**Searching crystals with the rock-salt structure for the desired band gap**

Which of 12 crystals with the rock-salt structure has a band gap of 2.15 eV, within 0.10 eV? The candidates were calculated one at a time with PBEsol in the unnamed plane-wave code to answer this. The following table gathers the shortest interatomic distance of the candidates, taken from earlier calculations.

| candidate | shortest distance (Å) |
|---|---|
| BaO | 2.745 |
| AgI | 2.992 |
| SrO | 2.561 |
| ZrC | 2.334 |
| TlCl | 3.167 |
| TiC | 2.147 |
| MgS | 2.591 |
| NbC | 2.225 |
| CaS | 2.817 |
| GeSe | 2.780 |
| WGe | 2.549 |
| BeS | 2.295 |

Earlier results for crystals with the rock-salt structure show that those with a larger shortest interatomic distance mostly have a larger band gap, and this guided the choice of candidates. Starting with TiC, the calculation yields 0.00 eV. To raise the value, the search moves to a larger shortest interatomic distance and takes GeSe (2.780 Å), which gives 0.17 eV. The value is too low, which points to a crystal with a larger shortest interatomic distance, and TlCl, whose shortest interatomic distance is 3.167 Å, yields 2.09 eV. This crystal meets the target within the tolerance and ends the search.